### The effective electron mass of TeO2 (P4_12_12) as a function of strain along [110] under uniaxial stress

The aim is to find the strain along [110] under uniaxial stress that brings the effective electron mass of TeO2 (P4_12_12) to 0.76 mₑ, within 0.01 mₑ. Each run is a PBEsol calculation in GPAW 26.7.0. For reference, the available settings are -3.6, -2.4, -1.2 and 0 %, and no others.

The first run, at 0 %, gives 0.88 mₑ.
A value above the target at the outermost setting leaves settings on one side only. The next, -1.2 %, yields 0.83 mₑ.
A straight line through the last two runs reaches the target at about -2.9 %. The nearest available setting is -2.4 %, which gives 0.79 mₑ.
A linear estimate from the last two runs puts the target near -3.3 %. The closest setting that can be used is -3.6 %, and it gives 0.76 mₑ.
After four runs, the answer is -3.6 %, where the value is 0.76 mₑ, in agreement with the target of 0.76 mₑ.